Crystals of two elements: picking a crystal with the desired linear thermal expansion coefficient at 300 K

Among 13 crystals of two elements, I looked for one with a linear thermal expansion coefficient at 300 K of 43.96 ×10⁻⁶/K to within 0.80 ×10⁻⁶/K, running PBEsol in VASP on one candidate after the other. Earlier calculations already provide the bulk modulus of all candidates:

\begin{tabular}{lr}
\hline
candidate & bulk modulus (GPa) \\
\hline
CoTe2 (Pnnm) & 101.8 \\
PtSn2 (fluorite) & 108.0 \\
TaAu (P4/mmm) & 219.5 \\
Ta3V (Fm-3m) & 203.3 \\
NiCu (R-3m) & 199.0 \\
YIr (CsCl type) & 144.3 \\
Li3Ga2 (R-3m) & 41.5 \\
BaSn (Cmcm) & 31.5 \\
YBi (rock salt) & 59.7 \\
PbBr2 (Pnma) & 22.7 \\
CuRh (P4/mmm) & 220.3 \\
CaSi2 (I4\_1/amd) & 65.4 \\
NaLi3 (Fm-3m) & 12.0 \\
\hline
\end{tabular}

Among crystals of two elements, a higher bulk modulus has mostly gone with a smaller linear thermal expansion coefficient at 300 K in earlier results, so the next candidate is chosen accordingly.

Starting with YIr, the calculated linear thermal expansion coefficient at 300 K is 8.18 ×10⁻⁶/K. The last result lies below the target. Going to a lower bulk modulus, the choice is NaLi3 with 12.0 GPa, giving 44.28 ×10⁻⁶/K. This is close enough to 43.96 ×10⁻⁶/K, and the search ends here after two runs.